We want the biaxial strain in the (001) plane at which Fe2NiPt5 (I4/mmm) has a maximum zone-centre phonon frequency without LO shift of 229.89 cm⁻¹, give or take 1.00 cm⁻¹. The runs below use MACE-MPA-0 in MACE. The settings available are -3.6, -2.4, -1.2 and 0 %. No other values can be run.

At 0 % the result is 224.31 cm⁻¹. Since the opening run sat at an extreme of the available settings and fell short, there is only one direction left to go. The next choice is therefore -2.4 %, which gives 237.04 cm⁻¹. From the last two results, a straight line hits the target at roughly -1.1 %. The nearest setting, -1.2 %, gives 230.14 cm⁻¹. That is within the tolerance, so the search stops here.